The question is which of 10 crystals that contain antimony has a volume per atom of 28.7 Å³, within 0.5 Å³. I calculated the volume per atom for one candidate at a time, with PBE in the unnamed code. The candidates and their known mean atomic mass:

\begin{tabular}{lr}
\hline
candidate & mean atomic mass (u) \\
\hline
Li2Sb3 (P-3m1) & 76 \\
SbTe2O3 (P4mm) & 71 \\
InSbTe3 (P6/mmm) & 124 \\
Sn2Sb (P4/nmm) & 120 \\
Na3Sb2 (R-3m) & 62 \\
Ge2Sb3Se (P4/mmm) & 98 \\
Al3GaSb4 (I-42m) & 80 \\
GaSb2 (Pn-3m) & 104 \\
AuSbSe3 (P4mm) & 111 \\
Mg3BiSb (P3m1) & 81 \\
\hline
\end{tabular}

The choice was guided by earlier results for crystals that contain antimony. In those, a higher mean atomic mass mostly came with a larger volume per atom.

1. InSbTe3 came first. Its volume per atom is 40.5 Å³.
2. The result is above the target. I moved to a crystal with a lower mean atomic mass, Mg3BiSb with 81 u. It comes out at 27.6 Å³.
3. The value is too low. Next came Ge2Sb3Se, with a higher mean atomic mass of 98 u. That gives 30.9 Å³.

The short answer is that the search found nothing. In total it took three runs. Based on what we computed and on the search rule, the mean atomic mass we need lies between 81 u and 98 u. I went through the candidates we had not tried yet. None of them has a mean atomic mass in that range. The best we got was 27.6 Å³, for Mg3BiSb.